# Finding the share of Pt replaced by Pd that gives Pt2SiGe (Pmc2_1) a chosen bulk modulus

The aim is to find the share of Pt replaced by Pd at which Pt2SiGe (Pmc2_1) has a bulk modulus of 141 GPa, to within 1 GPa. Each trial setting is calculated with PET-MAD-S 1.6 using UPET 0.3.1. Runs are available at 25, 50, 75 and 100 % and at no other settings.

At 50 %, the starting point, the calculation yields 149 GPa. That is above the target. To learn which way to go we need a second point, and at 100 % the result is 133 GPa. From the last two results, a linear estimate places the target at roughly 75 %. The run at 75 %, the nearest available setting, yields 141 GPa. The result is close enough to the target of 141 GPa, and no further runs are needed.